Biaxial strain in the (0001) plane needed for a chosen in-plane stress in CaMg14Nb (P-6m2)

Goal: find the biaxial strain in the (0001) plane that gives CaMg14Nb (P-6m2) an in-plane stress of -1.5 GPa, to within 0.2 GPa. Each run is a PBEsol calculation in VASP. The available settings are -1.6, -0.8, +0.8 and +1.6 %. No other settings can be run.

A first calculation at -0.8 % returns -0.8 GPa.

Because more stretching needs more tensile stress, a result that is too high calls for a move toward -1.6 %. That run gives -1.6 GPa. The value is close enough. The search ends after two runs.